Worked exercise: from a list of 9 films with (10-10) faces, identify one with an ionisation energy of 4.842 eV, give or take 0.050 eV. The calculations use PBEsol in GPAW 26.7.0 and are done one by one. We begin with the band gap of each candidate, known from previous calculations and set out below.

```
candidate,crystal structure,film,band gap (eV)
HfSiO4(10-10),P6_3mc,5.1 Å,4.563
MgZnCdTe3(10-10),P6_3mc,7.7 Å,1.664
AlSb(10-10),wurtzite,15.1 Å,0.976
BaNaBi(10-10),P-62m,14.8 Å,0.373
Zn2TeSe(10-10),–,"7 Å, Se at the surface",1.849
InSb(10-10),wurtzite,15.9 Å,0.387
Pb6SeS5(10-10),P-3m1,3.6 Å,0.816
SiGe(10-10),wurtzite,"10.1 Å, H-capped",0.740
Sn(10-10),P6_3/mmc,"4.0 Å, H-capped",1.207
```

For films with (10-10) faces, earlier results indicate that the ionisation energy is mostly higher where the band gap is larger. We let this steer the search. The search opens with Zn2TeSe(10-10), which gives 5.717 eV. Too high, so a smaller band gap is wanted. We take AlSb(10-10) (0.976 eV), which yields 4.721 eV. The straight line through the last pair of results reaches the target at a band gap of about 1.082 eV. We therefore take Sn(10-10), whose band gap is 1.207 eV, and find 4.844 eV. That matches the target of 4.842 eV, so this crystal is the one sought.